A search over biaxial strain in the (110) plane for a chosen Fermi velocity of Ir (fcc)

Calculations with PBEsol in ABINIT were used to determine at which biaxial strain in the (110) plane the Fermi velocity of Ir (fcc) came to 7.685 ×10⁵ m/s, within 0.040 ×10⁵ m/s. Runs could be performed only at -3, -1.5, 0, +1.5 and +3 %.

Starting at 0 %, the first result was 7.988 ×10⁵ m/s. The value was too high. Since one run alone did not show which way to go, a second run followed at +1.5 %, giving 7.682 ×10⁵ m/s. The search was therefore finished, having reached 7.685 ×10⁵ m/s within the tolerance. Between the runs, an interpolation gave about +1.49 % as the setting for exactly 7.685 ×10⁵ m/s.